## Screening crystals that contain barium for a target degree of spin polarisation near the Fermi level

This search goes through 12 crystals that contain barium one at a time, calculating the degree of spin polarisation near the Fermi level with LDA in Quantum ESPRESSO 7.5, until one reaches 42.2 % within 4.0 %. These runs used structures relaxed previously with PBEsol.

Below, for each candidate, is its mean atomic mass, which is known beforehand.

| candidate | mean atomic mass (u) |
|---|---|
| Ba2VSbO6 (Fm-3m) | 54.3 |
| BaZrFe2O6 (P4/mmm) | 43.6 |
| BaCoNiAs2 (I-4m2) | 81.0 |
| Ba2CoWO6 (Fm-3m) | 61.3 |
| BaHfFe2O6 (P4/mmm) | 52.4 |
| BaTi3O6 (P4/mmm) | 37.7 |
| Ba2TaFeO6 (P4/mmm) | 60.7 |
| BaCo2As2 (I4/mmm) | 81.0 |
| Ba2TaRuO6 (P4/mmm) | 65.3 |
| BaCoSO (Cmcm) | 61.1 |
| BaCoPtAs2 (I-4m2) | 108.2 |
| Ba2NbFeO6 (P4/mmm) | 51.9 |

The choice is steered by earlier results for crystals that contain barium, in which mean atomic mass and degree of spin polarisation near the Fermi level mostly move in opposite directions, a higher mean atomic mass going with a lower degree of spin polarisation near the Fermi level.

We begin with Ba2TaRuO6. Its degree of spin polarisation near the Fermi level is calculated as 8.6 %.

Too low. Moving to a lower mean atomic mass, we try BaZrFe2O6 (43.6 u), which gives 61.2 %.

The last two results, joined by a straight line, point to a mean atomic mass of about 51.4 u. Running Ba2NbFeO6 (51.9 u), the nearest remaining, gives 42.6 %.

This is the crystal we were looking for, so the search stops here.